**Search of crystals that contain tungsten for a wanted density**

For 12 crystals that contain tungsten, the aim was to find one with a density of 8.506 g/cm³, within 0.090 g/cm³. The density was obtained one candidate at a time, with PBE+D3(BJ) in GPAW. The candidates are listed below together with their mean atomic mass, known from before.

<table>
<tr><th>candidate</th><th>mean atomic mass (u)</th></tr>
<tr><td>ZrAg2WS4 (P3m1)</td><td>77</td></tr>
<tr><td>W2Mo2TeSe7 (Pm)</td><td>103</td></tr>
<tr><td>WSnS4 (P-6m2)</td><td>72</td></tr>
<tr><td>VWTe2S2 (P3m1)</td><td>92</td></tr>
<tr><td>NbW2MoSe8 (P-6m2)</td><td>99</td></tr>
<tr><td>WMo3S8 (P6_3/mmc)</td><td>61</td></tr>
<tr><td>W2MoSe2S4 (Cm)</td><td>83</td></tr>
<tr><td>VW3Se3S5 (P3m1)</td><td>83</td></tr>
<tr><td>TaNbW2SeS7 (Pm)</td><td>79</td></tr>
<tr><td>WMoO4 (P-6m2)</td><td>57</td></tr>
<tr><td>NbW3Se4S4 (P-6m2)</td><td>91</td></tr>
<tr><td>W3Se2S4 (Cm)</td><td>93</td></tr>
</table>

Among crystals that contain tungsten, earlier results indicate that the density is mostly higher where the mean atomic mass is higher. This served as a guide in the search.

For NbW2MoSe8, the first candidate, the density came out as 8.200 g/cm³. Too low, so the search moved to a higher mean atomic mass, choosing W2Mo2TeSe7 at 103 u. It gave 8.444 g/cm³. With this value the target of 8.506 g/cm³ is reached within the tolerance, and this crystal was taken as the answer after two runs.